**What share of Ti replaced by Ta gives TiS2 (sheet) the density of states near the Fermi level we want?**

The question here is which share of Ti replaced by Ta brings the density of states near the Fermi level of TiS2 (sheet) to 0.38 states/eV per atom, within 0.01 states/eV per atom. We answer it with LDA calculations in SIESTA 5.4.2. The choice is limited to the settings that can actually be calculated, namely 0, 6.25, 11.11 and 25 %.

The search opens at 11.11 %, with a result of 0.31 states/eV per atom.

It is too low so far, but one run alone cannot tell us which way to move. A second run at 0 % gives 0.27 states/eV per atom.

On a straight line through the last two points, the target sits at about 30.6 %. The closest setting available is 25 %, with a result of 0.38 states/eV per atom.

With this result inside the tolerance, the search is complete after three runs.